Goal: an ionisation energy of 4.986 eV, within 0.020 eV, among 8 films that contain germanium. Method: TPSS in VASP, applied to one candidate after another. The geometries come from an earlier relaxation with PBE.

Earlier calculations give the band gap of each candidate. The table lists these values.

```
candidate        crystal structure              film  band gap (eV)
SiGe(100)                     Pmma  15.8 Å, H-capped          0.860
SiGe2(100)                  Pmn2_1   6.0 Å, H-capped          1.587
HgGeAsN(11-20)                P3m1             7.7 Å          1.004
In2Ge2O7(110)                 C2/m            16.0 Å          1.634
Ge2SnTe3(010)                   Cm             6.5 Å          0.569
HfGeN2O(010)                    Cc             6.2 Å          2.080
Ge2BiSbTe5(010)                 Cm            12.3 Å          0.749
Si3Ge(010)                  P2_1/m   7.8 Å, H-capped          1.765
```

For films that contain germanium, band gap and ionisation energy tend to rise together. A larger band gap mostly means a higher ionisation energy. This trend steers the search.

First candidate: Si3Ge(010), with an ionisation energy of 4.915 eV.

Too low. The next choice is HfGeN2O(010), whose band gap is larger, at 2.080 eV. Its result is 4.980 eV.

This crystal is the one sought. The search took two runs.